For KTi2BiO6 (P4/mmm), the lattice parameter c is to reach 7.7396 Å, within 0.0050 Å. The pressure needed for this is found with r2SCAN calculations in VASP 6.6.1. The available runs are limited to 0, 2.5, 5 and 10 GPa.

Starting at 0 GPa, the value is 7.7620 Å. The result so far is too high. Since pressure usually shortens the lattice parameters, the next setting is 2.5 GPa. It gives 7.7372 Å. This is within the tolerance. The search ends here.